## Finding the pressure that gives GeSn (zinc blende) the wanted volume per atom

The aim is to find the pressure at which GeSn (zinc blende) reaches a volume per atom of 27.11 Å³, to within 0.10 Å³. We use PET-OMat-S calculations, run in UPET. The settings we can compute are limited to 0, 1.5, 3, 4.5 and 6 GPa.

The starting point is 0 GPa, with a result of 30.00 Å³.

With the value too high at this point, the physics helps: pressure lowers the volume per atom. Following that, the next setting is 3 GPa, which gave 28.33 Å³.

Following a straight line through the last two runs, the target falls at about 5.2 GPa. So the next run is at 4.5 GPa, the nearest available setting, giving 27.66 Å³.

A straight line through the last two runs reaches the target at about 5.7 GPa. The nearest available setting is 6 GPa, which gives 27.06 Å³.

This meets the target of 27.11 Å³ within the tolerance, so no further runs are needed.